## Strain along [001] under uniaxial stress as a control on the volume per atom of Mn3ZnF8 (P-42m)

For Mn3ZnF8 (P-42m), the question is which strain along [001] under uniaxial stress yields a volume per atom of 11.61 Å³ within 0.01 Å³. Calculations with PBEsol, carried out in GPAW, provide the answer. No settings other than -2.4, -1.2, 0, +1.2 and +2.4 % were considered in the runs.

At 0 %, the initial run returns 11.50 Å³. The current value is too low, and the physics offers a clear guide here: stretching a crystal usually gives it more volume. Following this, the search turns to +1.2 %, where the value is 11.55 Å³.

Fitting a straight line to the last two results gives an estimate of about +2.6 %. The nearest available choice is +2.4 %, where the calculation returns 11.61 Å³. This meets the target of 11.61 Å³ within the tolerance, which concludes the search after three runs.